So here's the problem: of 10 crystals that contain sulfur, which one has an effective hole mass of 1.565 mₑ, to within 0.050 mₑ? We'll compute the effective hole mass one candidate at a time, with PBEsol in GPAW. We took the structures as relaxed with r2SCAN and then ran the calculations on them. The table below lists the minimum direct gap for every candidate, taken from earlier calculations.

| candidate | structure | minimum direct gap (eV) |
|---|---|---|
| CaMg2CdS4 | Cm | 2.433 |
| ZnCd3S4 | Pm | 1.129 |
| TiSnS4 | I-4 | 1.147 |
| Sc2BeP2S | P-6m2 | 1.067 |
| Zn2BeSeS2 | P3m1 | 1.875 |
| MgPb4Se2S3 | Cm | 1.030 |
| Zn6Se5S | Cm | 1.239 |
| TeSO6 | R-3 | 1.476 |
| LiNbS3 | R3c | 1.010 |
| Ga2CuAuS4 | I-4 | 0.341 |

So for crystals that contain sulfur, the earlier results suggest a rule: when the minimum direct gap is larger, the effective hole mass is mostly larger too. We use that to pick candidates.

We start with TiSnS4, and its effective hole mass comes out at 0.894 mₑ.

We're under the target, so the next candidate should have a larger minimum direct gap. Zn2BeSeS2 has 1.875 eV, and it comes out at 0.352 mₑ.

The rule of thumb doesn't hold for Zn2BeSeS2: the result got further from the target, so other things matter besides the minimum direct gap. We're under the target, so the next candidate should have a larger minimum direct gap. CaMg2CdS4 has 2.433 eV, and it comes out at 1.593 mₑ.

This result falls within the tolerance, which makes this crystal the one being looked for.